# Searching films that contain strontium for a given electron affinity

Which of these 11 films that contain strontium has an electron affinity of 3.66 eV, within 0.10 eV? We calculate the electron affinity one candidate at a time with PBEsol in the unnamed code.

Earlier calculations give the band gap of each candidate. The table below lists them.

```
candidate	crystal structure	film	band gap (eV)
SrYCoO4(100)	I4mm	3.7 Å	0.214
SrN6(010)	Fddd	8.6 Å	3.409
Sr2Ca2Bi2O(100)	Imm2	4.8 Å	0.607
Sr2ZrTiO6(100)	I4/m	5.6 Å	3.634
SrF2(110)	fluorite	6.1 Å	5.364
Sr5TeSe4(001)	I4/m	12.6 Å	2.013
SrBi2O6(11-20)	P-31m	5.6 Å	0.956
SrCaO4(100)	I422	4.9 Å	2.357
Sr2NF(001)	Fd-3m	13.2 Å	1.038
SrS3(010)	Aea2	12.1 Å	1.167
SrTaNO2(010)	Pmc2_1	5.7 Å	2.717
```

For films that contain strontium, earlier results point to a pattern: when the band gap is larger, the electron affinity is mostly smaller. We choose candidates with that in mind.

1. We start with SrBi2O6(11-20): 6.16 eV.
2. Above the target, so a larger band gap is next: Sr2ZrTiO6(100) with 3.634 eV. Result: 1.80 eV.
3. A linear estimate through the last two points suggests a band gap near 2.492 eV. SrCaO4(100), with 2.357 eV, is the nearest candidate left, and it gives 1.70 eV.
4. SrCaO4(100) went the wrong way despite its band gap. So band gap alone does not decide it, and the search goes on. Since that is too low, we choose SrS3(010), with a smaller band gap of 1.167 eV, and obtain 3.71 eV.

So this crystal is the one we were looking for.